Which of the crystals of space group Immm that contain carbon has the required density

The aim is to find, among 15 crystals of space group Immm that contain carbon, one with a density of 7.118 g/cm³ to within 0.300 g/cm³. Each candidate was calculated in turn with PBEsol in Quantum ESPRESSO. For all candidates the mean atomic mass is already available:

```
candidate   mean atomic mass (u)
Sc3FeC4                       30
Nb2VC3                        45
HfTi2CN2                      52
Sc3NiC4                       30
Hf2NbC3                       81
NbV2C3                        38
Hf3C2N                        96
ZrHf4C5                       87
Ti3CN2                        31
Nb3CN2                        53
Nb2CrCN2                      46
ZrHf2C3                       81
Hf2NbCN2                      82
Sc3IrC4                       47
Zr3Hf2C2N3                    70
```

For crystals of space group Immm that contain carbon, earlier results show that a higher mean atomic mass mostly goes with a higher density. The choice of candidate follows this.

For Hf2NbCN2, the first candidate, the density is 11.964 g/cm³.

The value is too high, so the next candidate, Nb2VC3, has a lower mean atomic mass (45 u). It yields 7.319 g/cm³.

That identifies the crystal sought, and no further candidates are needed.